**Which of the crystals that contain sulfur has the wanted effective hole mass**

The task is to find which of 10 crystals that contain sulfur has an effective hole mass of 0.61 mₑ, to within 0.05 mₑ. We work through the candidates one by one. The calculations use PBE in ABINIT 10.8.3. The following table gives the band gap of every candidate, taken from earlier calculations.

```json
[
  {"candidate": "BaSrSO", "structure": "P4/mmm", "band gap (eV)": 1.8},
  {"candidate": "Cs2Al2SO3", "structure": "R-3m", "band gap (eV)": 3.5},
  {"candidate": "Ga2CS", "structure": "R3m", "band gap (eV)": 0.9},
  {"candidate": "ZnS", "structure": "P6_3mc", "band gap (eV)": 2.0},
  {"candidate": "Li2ScSbS4", "structure": "C2/m", "band gap (eV)": 1.2},
  {"candidate": "Li3PSe2S2", "structure": "Fmm2", "band gap (eV)": 1.8},
  {"candidate": "Li2ScAsS4", "structure": "C2/m", "band gap (eV)": 1.6},
  {"candidate": "CsLuS2", "structure": "R-3m", "band gap (eV)": 2.1},
  {"candidate": "LuTlSeS", "structure": "R3m", "band gap (eV)": 1.1},
  {"candidate": "LiGaS2", "structure": "R3m", "band gap (eV)": 1.3}
]
```

I used a trend from earlier results for crystals that contain sulfur. In these, a larger band gap mostly comes with a larger effective hole mass.

Our first candidate is Cs2Al2SO3, with a calculated effective hole mass of 1.88 mₑ.

Since the result is too high, we look for a smaller band gap. BaSrSO has 1.8 eV. Its result is 1.18 mₑ.

The value is too high, so the next crystal needs a smaller band gap. We try LuTlSeS (1.1 eV) and get 0.29 mₑ.

From the last two results, a straight line suggests a band gap near 1.4 eV. We take LiGaS2, whose band gap is 1.3 eV. The result is 0.64 mₑ.

This result is within the tolerance, so the search is over. This is the crystal we wanted.